Here 12 crystals that contain vanadium are screened for a maximum zone-centre phonon frequency without LO shift of 959.2 cm⁻¹, within 20.0 cm⁻¹. The maximum zone-centre phonon frequency without LO shift of each candidate is computed separately with HSE06 in the unnamed plane-wave code. The table below lists the bulk modulus for each candidate. The values come from earlier calculations.

```
candidate,bulk modulus (GPa)
Ti2VC3 (P-3m1),300
V6SnPb (Pm-3),182
VMo (CsCl type),251
VMo3 (Fm-3m),272
V6GeSn (Pm-3),196
TaVB4 (Pmma),316
KBaV2O6 (Fm-3m),204
V2Ga (I4/mmm),175
V6SnSb (Pm-3),193
NbVN2 (P3m1),260
V3WSi2 (Fmm2),235
V3MoN4 (P-6m2),386
```

Earlier results for crystals that contain vanadium show that those with a higher bulk modulus mostly have a higher maximum zone-centre phonon frequency without LO shift. This guides the choice of candidates.

The first calculation is for V2Ga. It yields a maximum zone-centre phonon frequency without LO shift of 305.7 cm⁻¹.

A result that is too low calls for a higher bulk modulus. The candidate TaVB4 has 316 GPa. It yields 966.4 cm⁻¹.

With this result, the target of 959.2 cm⁻¹ is met within the tolerance. The crystal sought has thus been found.